## Screening crystals of space group Fd-3m for a target formation energy

One at a time, candidates from 13 crystals of space group Fd-3m are calculated with PBE in GPAW, until one shows a formation energy of 0.444 eV/atom within 0.090 eV/atom. The candidates and their volume per atom, as found in earlier calculations, are as follows.

| candidate | volume per atom (Å³) |
|---|---|
| FeO2 | 10.71 |
| KOs2S6 | 24.06 |
| Sn3N4 | 13.52 |
| CsMo2O6 | 15.58 |
| Co3S4 | 14.40 |
| LiIn | 20.30 |
| LiGa | 15.56 |
| Y2Ge2O7 | 11.39 |
| CsSbP2 | 47.52 |
| KMo2S6 | 27.76 |
| SnS2 | 24.33 |
| NaAg | 21.78 |
| InTl | 28.90 |

In earlier results for crystals of space group Fd-3m, volume per atom and formation energy have mostly risen together, a larger volume per atom going with a higher formation energy. This helps decide which candidate to try.

1. First, CsMo2O6 is calculated. Its formation energy is −1.995 eV/atom.
2. That is too low, so a crystal with a larger volume per atom comes next: CsSbP2, whose volume per atom is 47.52 Å³. It gives 0.404 eV/atom.

This is the crystal the search was looking for, found after two runs.